This search looked among 12 films with (110) faces for one with an ionisation energy of 4.945 eV, within 0.100 eV, calculating one candidate after another with PBE in Quantum ESPRESSO. The table below lists the band gap of each candidate, taken from earlier calculations.

| candidate | crystal structure | film | band gap (eV) |
|---|---|---|---|
| TiSnSe4(110) | Imma | 5.3 Å | 0.474 |
| AlCuSe2(110) | I-42d | 6.0 Å | 0.756 |
| GaSb(110) | zinc blende | 17.6 Å | 0.376 |
| ZnS(110) | zinc blende | 3.9 Å | 2.827 |
| Ta2O5(110) | Cmmm | 7.4 Å | 2.813 |
| RbNaTiF6(110) | F-43m | 9.0 Å | 4.250 |
| Al2InN3(110) | Cmc2_1 | 4.9 Å | 0.929 |
| InAs(110) | zinc blende | 4.4 Å | 1.490 |
| AlAs(110) | zinc blende | 8.1 Å | 1.161 |
| NaCl(110) | rock salt | 12.1 Å | 4.304 |
| NbP(110) | I4_1md | 8.3 Å | 0.000 |
| Ba2InBi(110) | Amm2 | 7.2 Å | 0.176 |

The choice was guided by earlier results for films with (110) faces, in which a larger band gap mostly went with a higher ionisation energy.

The search began with GaSb(110), which gave 4.462 eV. The value was below the target. A larger band gap was needed, and Al2InN3(110), at 0.929 eV, gave 4.965 eV. This one fell within the tolerance and was taken as the result of the search for 4.945 eV.